The target is a band gap of 5.806 eV ± 0.020 eV for SiO2 (rutile). The required biaxial strain in the (001) plane is found from r2SCAN runs in Quantum ESPRESSO. The underlying crystal structures were obtained by relaxation with PBEsol. The accessible settings are restricted to -0.8, 0, +0.8 and +1.6 %.

The run at 0 % returns 6.058 eV. A second point is needed, as the value is too high and its trend unknown. At −0.8 %, it is 6.202 eV. The linear estimate is about +1.40 %. Its nearest available setting, +1.6 %, returns 5.793 eV. The result lies within tolerance, so the search stops after three runs.